Target: a bulk modulus of 26 GPa within 2 GPa, among 12 crystals that contain fluorine. Each candidate is calculated in turn with SevenNet-0 in SevenNet. Below are the volumes per atom of all candidates, as calculated earlier.

| candidate | structure | volume per atom (Å³) |
|---|---|---|
| Ca3PbF8 | Pm-3m | 14.9 |
| RbNa3F4 | Pm-3m | 16.4 |
| Cs4SnPb3F12 | Im-3m | 23.2 |
| BaZrO2F2 | R3m | 15.2 |
| FeSO4F | C2/c | 12.5 |
| Na2PrTe2F | Cmmm | 32.0 |
| Cs2LiLaF6 | Fm-3m | 19.0 |
| NaScF4 | R-3m | 12.7 |
| Sr2Ti2P2OF2 | I4/mmm | 16.5 |
| CsNaPb2F6 | R3 | 20.8 |
| Cd3Br4F2 | I4/mmm | 31.4 |
| BaCuF3 | cubic perovskite | 15.4 |

For crystals that contain fluorine, earlier results link a larger volume per atom mostly to a lower bulk modulus. The choice of candidates follows this. Starting with Cs4SnPb3F12: bulk modulus 40 GPa. The result is too high, which points to a larger volume per atom. The next candidate is therefore Cd3Br4F2, with a volume per atom of 31.4 Å³, and it gives 26 GPa. Done after two runs: Cd3Br4F2 reaches 26 GPa.